Calculations with r2SCAN in VASP were used to find the biaxial strain in the (010) plane that brings the mean nearest-neighbour distance of Al2O3 (Pna2_1) to 1.7906 Å within 0.0010 Å. The computed settings are restricted to -2.4, -1.2, 0, +1.2 and +2.4 %.

The search starts at 0 %, with a result of 1.7966 Å. The result is too high. The side of the next step is fixed by the fact that stretching a crystal usually moves its atoms apart, and the run at -1.2 % gave 1.7913 Å. The result agrees with the target of 1.7906 Å within the tolerance, so no further runs were made.